Calculations with r2SCAN, run in GPAW 26.7.0, are used to find the pressure that brings the lattice parameter b of CoPd3Si2Ge2 (Pm) to 3.371 Å, allowing 0.004 Å either way. Only certain settings are open to the calculations here, namely 0, 3, 6 and 9 GPa.

The first run, at 0 GPa, gives 3.400 Å.

Because pressure usually shortens the lattice parameters, a value that is too high points towards 3 GPa. Running that setting yields 3.373 Å. That lies within the tolerance, and no further runs are needed.